Which biaxial strain in the (001) plane gives ZrHfTiN3 (Imm2) a strain normal to the plane of 0.562 %, within 0.100 %? We find out by calculation with PET-MAD-S 1.6 in UPET. Only the settings -1.5, -0.75, +0.75 and +1.5 % are open to us.

The first run, at −1.5 %, gives 1.091 %. At this point the value is too high. A known fact helps here: a crystal that is stretched in a plane usually gets thinner across it. It points the search toward +0.75 %. The value for +0.75 % is −0.509 %. A linear estimate from the last two runs points to about −0.76 %. The closest setting we can use is −0.75 %. The result there is 0.538 %. The target was 0.562 %. This result lies within the tolerance, so we stop after three runs.